The target is a minimum direct gap of 5.21 eV, with a tolerance of 0.09 eV, and the candidates are 13 crystals that contain sulfur. Their minimum direct gap is calculated one by one with PBEsol in VASP.

The known values of the mean atomic mass for the candidates are collected in the following table.

| candidate | structure | mean atomic mass (u) |
|---|---|---|
| GaInTeS | Pmn2_1 | 86.1 |
| CaSO4 | F-43m | 22.7 |
| Mg3TeSeS | Imm2 | 51.9 |
| Sr3SiS | P3m1 | 64.6 |
| Na2S | P6_3/mmc | 26.0 |
| SrGa2S4 | Cccm | 50.8 |
| TiAg4S4 | I-42m | 67.5 |
| Ag6SbPS6 | R3 | 70.9 |
| ZnAg2SiS4 | Pmn2_1 | 54.7 |
| K3SbS4 | I-43m | 45.9 |
| Zn4Se3S | P-6m2 | 66.3 |
| Mg3HgTe3S | P3m1 | 86.0 |
| Pb2TeS | R-3m | 143.5 |

Among crystals that contain sulfur, earlier results show that those with a higher mean atomic mass mostly have a smaller minimum direct gap. This trend guided the choice of candidates. The first calculation is made for Mg3TeSeS and gives 1.99 eV. Since the result lies below the target, the next candidate should have a lower mean atomic mass. This is CaSO4, with 22.7 u, and its calculation gives 5.18 eV. This value meets the target within the tolerance, so this crystal is the one being looked for.